## Biaxial strain in the (001) plane and the density of W3MoSi7Ge (Cm)

The question addressed here is at which biaxial strain in the (001) plane the density of W3MoSi7Ge (Cm) comes to 9.537 g/cm³ within 0.030 g/cm³. Calculations with PBEsol in VASP provide the answer. Calculations are available only at the settings -1.2, 0, +1.2 and +2.4 %.

Starting at +1.2 %, the calculation returns 9.194 g/cm³.

Physical reasoning fixes the next step. The present value is too low, and stretching a crystal usually lowers its density, so the search continues with −1.2 %, giving 9.533 g/cm³. With the result inside the tolerance, the search is complete after two runs.